Which thickness of a film with (110) faces gives Mo (bcc) a density of states near the Fermi level of 0.73 states/eV per atom, to within 0.01 states/eV per atom? We find out by calculating with r2SCAN+rVV10 in VASP. The structures we start from come out of an earlier relaxation with PBE, not with the method used here. The settings we can actually compute are 4.5, 8.9, 13.4 and 17.9 Å, and that is the full list.

We begin with 8.9 Å, which gives 0.87 states/eV per atom. We're above the target, but with a single run we can't tell which direction helps. So we run at 17.9 Å and get 0.71 states/eV per atom. The results at 8.9 Å and 17.9 Å lie on either side of the target, so we pick 13.4 Å in between and get 0.73 states/eV per atom. We are within the tolerance now, so we can stop. In total it takes three runs.